Search over biaxial strain in the (001) plane for a target mean nearest-neighbour distance in AlCdAgTe3 (Cm)

At what biaxial strain in the (001) plane does the mean nearest-neighbour distance of AlCdAgTe3 (Cm) come to 2.6825 Å, within 0.0008 Å? To answer this, we carried out r2SCAN calculations with VASP. The setting can take only the values -0.8, 0, +0.8 and +1.6 %, and no other values were available for the calculations.

We started at +1.6 %, which gives 2.6876 Å. At this point the value is too high. It is known that stretching a crystal usually moves its atoms apart. Following this, we chose 0 %, which gives 2.6764 Å. A straight line through the last two runs reaches the target at about +0.87 %. The nearest available setting is +0.8 %, which gives 2.6820 Å. That result lies within the tolerance, so the search stops after three runs.